## Tuning the mean nearest-neighbour distance of Fe4Te3Se (P4mm) by strain along [100] under uniaxial stress

This search finds the strain along [100] under uniaxial stress that brings the mean nearest-neighbour distance of Fe4Te3Se (P4mm) to 2.4816 Å, with a tolerance of 0.0005 Å. All runs were done with PBE+D3(BJ) in VASP. Only the settings -4.5, -3, -1.5 and 0 % can be used here, so any value in between has to be judged from these runs.

At 0 %, the result is 2.4914 Å. The current value is too high, and stretching a crystal usually moves its atoms apart. This points to -1.5 % as the next setting. The run gives 2.4866 Å. The last two runs suggest, by a straight line, a setting of about -3.1 %. At -3 %, the closest available, the result is 2.4833 Å.

The last step went the right way but not far enough. Going further, to -4.5 %, gives 2.4815 Å. That meets the target within the tolerance, which ends the search after four runs. For reference, interpolating between the runs puts exactly 2.4816 Å at about -4.42 %.